Using VASP 6.6.1 and PBEsol, we search for the biaxial strain in the (001) plane at which AlFeRe2 (Pmmm) reaches a mean nearest-neighbour distance of 2.5345 Å within 0.0050 Å. Calculations are available only at the following settings: -2.25, -1.5, -0.75 and 0 %.

Starting at −0.75 %, the calculation yields 2.5260 Å.

This is too low. With one point we cannot tell which way to go, so a second run is made at 0 %. It gives 2.5093 Å.

The last step took us away from the target. At −1.5 %, on the other side, the result is 2.5487 Å.

The settings −1.5 % and −0.75 % are neighbours, and the target of 2.5345 Å lies between their results, yet neither result is close enough. The nearer one is −0.75 %, with 2.5260 Å. A straight line between the two results reaches the target at about −1.03 %.